The search covers 10 crystals of space group P6/mmm. Sought: a maximum atomic spin moment of 2.6 μB within 0.1 μB, calculated with PBE in SIESTA 5.4.2, one candidate per run.

Known density of states near the Fermi level per candidate, taken from previous calculations:

| candidate | DOS within 0.2 eV of the Fermi level (states/eV per atom) |
|---|---|
| LaRu3Sn2 | 1.1 |
| ScNi5 | 1.0 |
| LaFe3Sn2 | 0.8 |
| FeGe | 0.8 |
| LaNi5 | 1.0 |
| TiGa2 | 1.0 |
| Cs2Mn3SeN2 | 0.5 |
| ScFe5 | 0.9 |
| LaCo5 | 1.6 |
| Zn4FeCu | 0.5 |

The choice of candidate relies on earlier results for crystals of space group P6/mmm, in which a higher density of states near the Fermi level mostly came with a smaller maximum atomic spin moment.

First run on ScNi5: 0.3 μB. A lower density of states near the Fermi level should raise the result. Candidate Zn4FeCu (0.5 states/eV per atom) gives 2.6 μB. The target was 2.6 μB, and this crystal meets it. Search stopped after two runs.